Finding the biaxial strain in the (001) plane that gives WMo6 (Fmmm) a chosen volume per atom

The aim is to find the biaxial strain in the (001) plane that gives WMo6 (Fmmm) a volume per atom of 15.900 Å³, to within 0.030 Å³. Runs with EAM in LAMMPS 22 Jul 2025 settle the question. Runs are available only at the following settings: 0, +0.75, +1.5 and +2.25 %.

The first calculation is done at 0 % and comes out at 15.687 Å³. Going to +0.75 % is the natural next step, because the value is too low and stretching a crystal usually gives it more volume. The run at +0.75 % gives 15.822 Å³. The last two runs, joined by a straight line, give an estimate of about +1.18 %. The next run therefore goes to +1.5 %, the nearest available setting, giving 15.955 Å³. The search ends without a match. Settings +0.75 % and +1.5 % are neighbours, and the target of 15.900 Å³ falls between their results, yet both miss the tolerance. The nearer one is +1.5 %, which gives 15.955 Å³. Drawing a straight line between the two results puts 15.900 Å³ at roughly +1.19 %.